Matching a prescribed band gap within a set of crystals that contain sodium

Using SIESTA 5.4.2 with LDA, band gap is calculated candidate by candidate to find which of 13 crystals that contain sodium reaches 3.9 eV within 0.2 eV. All structures had previously been relaxed at the PBE level. The table below lists the known mean atomic mass of every candidate.

```
candidate           mean atomic mass (u)
NaY2Zn8In (Pmm2)                   69.89
NaLiTa2O6 (R3)                     48.78
NaLiAg2Te2 (P-3m1)                 83.48
NaLi7B4O10 (P1)                    12.49
Na2TaAsO6 (R-3)                    39.78
Na4Cd2CS2 (P4/mmm)                 43.66
Na2TaNbO6 (R3)                     41.58
NaLi7O4 (R-3m)                     11.30
NaSbTeS (Pmm2)                     76.10
NaLiTaNbO6 (C2)                    39.98
NaS (P-62m)                        27.52
NaAlSiO4 (P6_3)                    20.29
Na2IrO3 (C2/m)                     47.70
```

The choice of candidates relies on a trend from earlier results for crystals that contain sodium: a higher mean atomic mass mostly goes with a smaller band gap.

We begin with Na2TaNbO6, obtaining 2.5 eV. Since the value is too low, NaAlSiO4 is tried next, having a lower mean atomic mass of 20.29 u. It yields 3.9 eV. This crystal is the one sought, and the search ends after two runs.